# Going through crystals that contain nitrogen to match an effective hole mass

Here we have 10 crystals that contain nitrogen, and we want the one whose effective hole mass is 0.40 mₑ, give or take 0.01 mₑ. The effective hole mass of each candidate gets calculated with TASK in VASP 6.6.1, one after the other. One thing to keep in mind is that the structures were relaxed beforehand with a different method, r2SCAN.

So we start from what earlier calculations give for the band gap of each candidate:

| candidate | band gap (eV) |
|---|---|
| MgWN2 (P6_3/mmc) | 1.3 |
| CuSeCN (P6_3mc) | 2.7 |
| ZnWN2 (P6_3/mmc) | 0.7 |
| Al5As2PN2 (R3m) | 0.4 |
| AlGa4In3N8 (Pm) | 1.7 |
| B4PN3 (Pm) | 1.5 |
| TiCdN2 (P3m1) | 1.3 |
| ScAl5N6 (P-4m2) | 3.8 |
| Ge2PN3 (P2_1) | 1.4 |
| Al4PN3 (Pm) | 1.9 |

We can lean on earlier results here. For crystals that contain nitrogen, a larger band gap mostly comes with a larger effective hole mass.

First up is CuSeCN, at 0.65 mₑ. The value is too high. A crystal with a smaller band gap is taken next, Al4PN3 (1.9 eV), and gives 0.40 mₑ. This is the crystal that meets 0.40 mₑ, and we stop.